To find a crystal among 11 aluminium-doped crystals with a substitution energy of 0.7 eV (within 0.1 eV), I calculated candidates one at a time using r2SCAN in VASP.

For each candidate, the change in volume per atom is available from earlier calculations:

| candidate | crystal structure | defect | change in volume (%) |
|---|---|---|---|
| Ti3Ga | P6_3/mmc | Al-doped, cell of 24 atoms | 0.40 |
| Ni2Ir3RuSi3 | P3m1 | Al-doped, cell of 36 atoms | 0.55 |
| MgCdS2 | R-3m | Al-doped, cell of 28 atoms | −1.12 |
| SiGe9 | I-4m2 | Al-doped, cell of 30 atoms | 0.39 |
| MoSiAs | P4/nmm | Al-doped, cell of 24 atoms | 0.41 |
| C | diamond | Al-doped, cell of 32 atoms | 5.74 |
| HfSiC2 | R3m | Al-doped, cell of 28 atoms | 0.99 |
| MgZn2CdS4 | P3m1 | Al-doped, cell of 32 atoms | −0.45 |
| Ag | fcc | Al-doped, cell of 27 atoms | −0.35 |
| Si3C | P3m1 | Al-doped, cell of 32 atoms | 5.62 |
| MoSiC2 | P3m1 | Al-doped, cell of 32 atoms | 0.97 |

The choice is guided by a trend seen in earlier results for aluminium-doped crystals: a larger change in volume per atom mostly goes with a higher substitution energy.

Starting with Al-doped MgZn2CdS4, the result is 0.4 eV.

With the last result too low, Al-doped Ag follows (change in volume per atom −0.35 %, which is larger), and it gives −0.1 eV.

Here Al-doped Ag breaks the rule of thumb, moving away from the target, so more than change in volume per atom matters. To bring the value up, Al-doped Ni2Ir3RuSi3 is next, as its change in volume per atom is larger (0.55 %). The result is 0.8 eV.

With that, the search is over, since this crystal meets the target within tolerance.